# Searching crystals of two elements for a target density

Which of 9 crystals of two elements has a density of 3.174 g/cm³, to within 0.100 g/cm³? We calculate the density one candidate at a time with r2SCAN0 in VASP.

The known mean atomic mass of each candidate is given in the following table.

```
candidate     structure  mean atomic mass (u)
K2S        antifluorite                 36.75
ZrS2          CdI2 type                 51.78
KI            rock salt                 83.00
CaSe          rock salt                 59.52
SrCl2          fluorite                 52.84
AgI         zinc blende                117.39
GaSb        zinc blende                 95.74
CaO            P6_3/mmc                 28.04
KI          zinc blende                 83.00
```

Earlier results for crystals of two elements show that those with a higher mean atomic mass mostly have a higher density. This guides the choice of candidates.

1. The search begins with AgI. Its calculated density is 5.481 g/cm³.
2. This is too high, so we go to a crystal with a lower mean atomic mass: CaSe, whose mean atomic mass is 59.52 u. It gives 3.782 g/cm³.
3. A straight line through the last two points reaches the target at a mean atomic mass near 38.81 u. The best match left is K2S, with a mean atomic mass of 36.75 u, which gives 1.803 g/cm³.
4. Linear estimation from the last two results points to a mean atomic mass of about 52.52 u. Next is SrCl2, closest at 52.84 u, giving 3.101 g/cm³.

This crystal meets the target of 3.174 g/cm³, so the search stops after four runs.